Here we have 11 point defects in crystals that contain nitrogen. We want one whose defect formation energy is 4.652 eV, give or take 0.200 eV. The runs use SevenNet-l3i5 in SevenNet 0.13.0, one candidate at a time. The table shows the outward shift of the neighbours for each candidate. These values come from earlier calculations.

```
candidate  crystal structure                                             defect  mean outward shift of neighbours (Å)
Ga2InN3                 P3m1   Ga-on-N antisite (site 1 of 6), cell of 36 atoms                                 0.340
ScAl3N4                Pm-3m         N vacancy (next to 6 Al), cell of 31 atoms                                 0.007
Sc3AlN4                 C2/m  Al-on-Sc antisite (site 1 of 2), cell of 32 atoms                                −0.078
NbN                  WC type                       Nb vacancy, cell of 35 atoms                                 0.093
TaWN2                   Imm2                        W vacancy, cell of 31 atoms                                 0.070
NbMoN2                 P-6m2                       Nb vacancy, cell of 35 atoms                                 0.051
Ge2SiN4                   Cc          N vacancy (site 4 of 4), cell of 27 atoms                                −0.193
Sc3Al2N5                R-3m         Sc vacancy (site 1 of 2), cell of 39 atoms                                 0.115
In4As2PN                  Cm                        N vacancy, cell of 31 atoms                                −0.088
Zr2Ti2CN3                R3m         Ti vacancy (next to 6 N), cell of 31 atoms                                 0.111
Ga3AlN4                 P3m1  Al-on-Ga antisite (site 3 of 3), cell of 32 atoms                                −0.046
```

Earlier results hold a useful hint for point defects in crystals that contain nitrogen. Those with a larger outward shift of the neighbours tend to have a higher defect formation energy. So the outward shift of the neighbours guides the search.

The search begins with the Al-on-Sc antisite in Sc3AlN4, which gives 1.845 eV.

The result is too low. A crystal with a larger outward shift of the neighbours should help. We choose the W vacancy in TaWN2, at 0.070 Å, and get −0.677 eV.

This goes against our guide. The result for the W vacancy in TaWN2 is further from the target. Clearly the outward shift of the neighbours does not decide everything. The search goes on. Since the value falls short of the target, the next candidate was chosen with a larger outward shift of the neighbours. This is the Ga-on-N antisite in Ga2InN3, at 0.340 Å, and the result was 4.778 eV.

This is the crystal we want. It took three runs to find it.